## The band gap of crystals that contain gallium: finding a match to a target

The target is a band gap of 0.661 eV, within 0.070 eV, among 13 crystals that contain gallium. Each candidate is calculated separately with r2SCAN in VASP 6.6.1. These calculations use structures previously relaxed with PBEsol.

For all candidates the mean atomic mass is known beforehand:

```
candidate            mean atomic mass (u)
AlGa2AsN2 (P3m1)                    44.89
GaInAsN (P3m1)                      68.37
MnGaNiPt (F-43m)                    94.61
AlGa2InO6 (R3)                      37.72
Al2GaP3 (P3m1)                      36.10
YGaRu3Bi (P-6m2)                   111.80
ScGaIn2N4 (R3m)                     50.04
Ga2CuAuO4 (P-6m2)                   57.99
AlGaInAs3 (Cm)                      72.72
Al3Ga4BiAs6 (I-4m2)                 72.74
GaSb3P4 (Cm)                        69.86
Ga5InN6 (Cm)                        45.62
Mg4GaCuO6 (P2/m)                    27.21
```

Among crystals that contain gallium, a higher mean atomic mass mostly goes with lower values of band gap, according to earlier results. The search uses this.

The first candidate is GaInAsN, with a band gap of 0.000 eV. That is too low, so a crystal with a lower mean atomic mass comes next: ScGaIn2N4, with 50.04 u. It gives 1.750 eV. By a straight line through the last two points, the target lies at a mean atomic mass near 61.45 u. The closest candidate left, Ga2CuAuO4 at 57.99 u, yields 0.650 eV. Being close enough to 0.661 eV, this crystal ends the search.